Calculations with PBEsol in VASP are used to find out at which pressure the Grüneisen parameter of TiC (rock salt) equals 1.52, within 0.01. Only the following settings are available for runs: 0, 3, 6 and 12 GPa.

We begin at 6 GPa and obtain 1.49. The first value lies below the target. To learn which way to move, we add a run at 0 GPa, giving 1.54.

The linear estimate from the last two runs is about 2.4 GPa. The nearest setting we can use is 3 GPa, and it yields 1.51. We have reached the target of 1.52 within the tolerance, which ends the search.

The following table gathers each run mentioned above, arranged in the order in which it was made.

| pressure (GPa) | Grüneisen parameter at 300 K |
|---|---|
| 6 | 1.49 |
| 0 | 1.54 |
| 3 | 1.51 |